### Looking through crystals of space group P-43m that contain carbon for the target maximum zone-centre phonon frequency without LO shift

Goal: find which of 9 crystals of space group P-43m that contain carbon has a maximum zone-centre phonon frequency without LO shift of 607.48 cm⁻¹, within 8.00 cm⁻¹. We calculate the maximum zone-centre phonon frequency without LO shift one candidate at a time with PET-MAD-S 1.6 in UPET. The volumes per atom of the candidates come from earlier calculations and are listed below.

| candidate | volume per atom (Å³) |
|---|---|
| Ge7C | 19.673 |
| Ge5C3 | 14.351 |
| Si3SnC4 | 11.662 |
| Si5C3 | 12.459 |
| Ta4Ge3C | 21.228 |
| Nb4Ge3C | 21.431 |
| Sn7C | 29.494 |
| Ti4GeC3 | 15.235 |
| Sn5C3 | 20.183 |

For crystals of space group P-43m that contain carbon, earlier results link a larger volume per atom to a lower maximum zone-centre phonon frequency without LO shift in most cases. That guides which candidate comes next. We start with Sn7C and get 442.53 cm⁻¹. That is too low, so we move to a crystal with a smaller volume per atom: Nb4Ge3C, at 21.431 Å³. It gives 546.19 cm⁻¹. A straight line through the last two results puts the target at a volume per atom of about 16.664 Å³. Of the candidates left, Ti4GeC3 comes nearest (15.235 Å³) and gives 611.02 cm⁻¹. This crystal is the one the search looks for, so it stops here.